Calculations with PBE in CP2K 2026.2, one candidate at a time, are used to find which of 10 crystals that contain zinc has a band gap of 1.9 eV, within 0.1 eV. Before these calculations, the structures were relaxed with a different method, PBEsol. To guide the search, we use the mean atomic mass of each candidate, which is already available:

```
candidate      structure  mean atomic mass (u)
ZnCO3               R-3c                 25.08
Ta6ZnNi             Pm-3                151.22
Cu2ZnSnS4            I-4                 54.93
Zn2Cd6Se5S3          R3m                 81.02
ZnCo             WC type                 62.16
Zn3Ni             P4/mmm                 63.71
Sc4Zn4Cd2PdPt         Cm                 80.64
MgZnO2             P-4m2                 30.42
MgZn3O4           P4/mmm                 35.56
K4ZnAsP              R3m                 46.81
```

For crystals that contain zinc, earlier results suggest that the band gap tends to be smaller when the mean atomic mass is higher. We let this guide the search.

We start with Cu2ZnSnS4. The calculation gives 0.2 eV.

Since the value is too low, we look for a lower mean atomic mass. ZnCO3, at 25.08 u, gives 3.7 eV.

The linear estimate from the last two results is a mean atomic mass of about 40.43 u. We take MgZn3O4, whose mean atomic mass of 35.56 u is nearest, and obtain 1.3 eV.

Drawing a straight line through the last two points, we expect the target near a mean atomic mass of 32.94 u. The closest remaining candidate is MgZnO2, at 30.42 u, which yields 1.9 eV.

This crystal meets the requirement, and we stop here after four runs.